Which of 10 crystals that contain platinum has a Fermi velocity of 2.22 ×10⁵ m/s, within a tolerance of 0.20 ×10⁵ m/s? To answer this, the Fermi velocity of individual candidates is calculated in turn with PBE in the unnamed code. For each candidate, the volume per atom has been determined in previous calculations, as summarised in the table below.

```
candidate,volume per atom (Å³)
NiPt2Ru (P4/mmm),14.3
MnCoPdPt (Pmmm),13.9
PtSn (NiAs type),20.9
GdAgHgPt (F-43m),21.2
Ni3Pt (Cu3Au type),12.2
Ni2Pt (I4/mmm),12.6
NiPt (C2/m),13.4
Au2PtIr (P-6m2),16.5
Li2PtSb (F-43m),16.1
FePt2 (I4/mmm),14.6
```

For crystals that contain platinum, previous results suggest that the volume per atom and the Fermi velocity tend to rise together: those with a larger volume per atom mostly have a higher Fermi velocity. This serves as a guide in the present search. For Li2PtSb, the first crystal considered, the Fermi velocity comes out as 8.10 ×10⁵ m/s. The result is above the target, which points to a crystal with a smaller volume per atom. For Ni3Pt, with a volume per atom of 12.2 Å³, the value obtained is 2.36 ×10⁵ m/s. The target is met by Ni3Pt, at 2.36 ×10⁵ m/s, after two runs in total.